## Tuning the mean nearest-neighbour distance of Al2PN (P3m1) by biaxial strain in the (0001) plane

Which biaxial strain in the (0001) plane gives Al2PN (P3m1) a mean nearest-neighbour distance of 2.040 Å, within 0.001 Å? Runs with PBEsol in GPAW 26.7.0 settle it. The search is limited to -2, -1, 0, +1 and +2 %, as runs at other settings are not possible.

Starting at 0 % gives 2.029 Å. The current value is too low. It is known that stretching a crystal usually moves its atoms apart. This points to +1 %, and the run there gives 2.034 Å. A straight line through the last two runs reaches the target at about +2.2 %. The nearest available setting is +2 %, which gives 2.040 Å. The result lies within the tolerance, so no further run is needed.

Below are the runs in sequence, as described above.

| strain (%) | mean nearest-neighbour distance (Å) |
|---|---|
| 0 | 2.029 |
| 1 | 2.034 |
| 2 | 2.040 |